Workflow record: lattice parameter c of Si2C (P3m1) controlled by pressure

Runs with PBEsol in GPAW were made to find the pressure at which Si2C (P3m1) had a lattice parameter c of 18.61 Å, within 0.01 Å. Calculations could be carried out only at 0, 2, 4 and 6 GPa.

The search began at 0 GPa, which gave 18.69 Å. The current value was too high, and pressure usually shortens the lattice parameters. Accordingly, 4 GPa was chosen as the next setting. Its run gave 18.56 Å. A linear estimate from the last two runs put the target at about 2.5 GPa, so the next run was made at the nearest available setting, 2 GPa. It gave 18.61 Å. With the result within the tolerance around the target of 18.61 Å, the search was complete after three runs.